## Candidates among crystals of space group Pnma that contain oxygen for a specified formation energy

Using PBE in GPAW 26.7.0, I calculate the formation energy of one candidate at a time, looking among 15 crystals of space group Pnma that contain oxygen for a value of −1.35 eV/atom within 0.09 eV/atom.

Each candidate's mean atomic mass is known in advance. The table gives it.

```
candidate  mean atomic mass (u)
Cs3ClO                    90.04
MgTiO3                    24.03
TiO2                      26.62
ZnSnO3                    46.42
YAlO3                     32.78
SrSnO3                    50.87
ZnSO4                     26.91
Ir2O3                     86.49
ScHO2                     19.49
SrCO3                     29.53
YHO2                      30.48
PbZrO3                    69.28
NaSbO3                    38.55
CaZrO3                    35.86
ZnTeO4                    42.83
```

Earlier results for crystals of space group Pnma that contain oxygen show that those with a higher mean atomic mass mostly have a higher formation energy. I use this to guide the choice. Starting with ZnSnO3, I obtain −1.47 eV/atom. Below the target, so the next candidate should have a higher mean atomic mass. PbZrO3, at 69.28 u, gives −2.48 eV/atom. Contrary to the rule of thumb, the result for PbZrO3 drifted away from the target. The mean atomic mass is not the only factor. Since the value falls short, I move to a higher mean atomic mass and choose Cs3ClO (90.04 u). The result is −1.39 eV/atom. That puts it within the tolerance of the target, so this is the crystal sought, found after three runs.